The aim here is to find the pressure at which the minimum direct gap of SnO2 (rutile) equals 1.137 eV to within 0.040 eV. The calculations use PBEsol as implemented in FLEUR. Calculations are available only at 0, 5, 10 and 15 GPa.

At 10 GPa, the starting point, the value is 1.384 eV.
This is too high, and a single run does not show which direction lowers it, so a second run is made at 5 GPa. It gives 1.140 eV.
With this result inside the tolerance, the search is complete.